### Matching a target effective hole mass within a set of crystals that contain magnesium

We want to find which of 8 crystals that contain magnesium has an effective hole mass of 1.264 mₑ, within 0.020 mₑ. We calculate the effective hole mass for one candidate at a time with r2SCAN in VASP 6.6.1. The crystal structures come from an earlier relaxation with PBE.

Earlier calculations supply the band gap for all candidates, and I list them here.

```json
[
  {"candidate": "Mg4ZnO5", "structure": "C2/m", "band gap (eV)": 4.1},
  {"candidate": "LiMgP", "structure": "P-62m", "band gap (eV)": 0.7},
  {"candidate": "Mg3Zn3Cd2O8", "structure": "P3m1", "band gap (eV)": 1.1},
  {"candidate": "Mg3PbTe2Se2", "structure": "R3m", "band gap (eV)": 1.1},
  {"candidate": "Mg4ZnS5", "structure": "C2/m", "band gap (eV)": 2.4},
  {"candidate": "Y4MgZnSe8", "structure": "F-43m", "band gap (eV)": 1.2},
  {"candidate": "Mg4ZnO5", "structure": "I4/mmm", "band gap (eV)": 3.3},
  {"candidate": "Mg4ZnSe5", "structure": "C2/m", "band gap (eV)": 1.6}
]
```

For crystals that contain magnesium, earlier results link a larger band gap to a larger effective hole mass in most cases, and this guides the choice.

The first candidate is LiMgP, and its effective hole mass is 0.375 mₑ. This is below the target, so we pick a crystal with a larger band gap next: Mg4ZnO5 (C2/m), with a band gap of 4.1 eV. It gives 1.259 mₑ. The result falls within the tolerance, so this is the crystal the search is after.